The task is to determine at which biaxial strain in the (0001) plane the strain normal to the plane of TiCrAlC (P-3m1) comes to -1.395 % within 0.100 %. Each run is a PET-MAD-S 1.6 calculation in UPET. Only the settings -2, -1, +1 and +2 % are open to calculation, so the search proceeds over this list alone.

The first run, at -1 %, gives 0.616 %.

At this stage the value is too high. It is known that a crystal that is stretched in a plane usually gets thinner across it, and so the setting +2 % should bring the value closer to the target. The run gives -1.455 %.

This is within the tolerance of the target, so the search ends here.